# Finding the biaxial strain in the (100) plane at which Si2GeO6 (C222) reaches a set strain normal to the plane

Target: a strain normal to the plane of -2.03 % for Si2GeO6 (C222), with a tolerance of 0.20 %. The setting to vary is the biaxial strain in the (100) plane, and the calculations use PBEsol in VASP. Only the settings -2, -1, +1 and +2 % are available, so the search is limited to these values.

The search opens with a run at +1 %, which gives -0.97 %. The value so far is too high. Since a crystal that is stretched in a plane usually gets thinner across it, we move to +2 %, which gives -1.95 %. The result matches the target within the tolerance, so we stop here.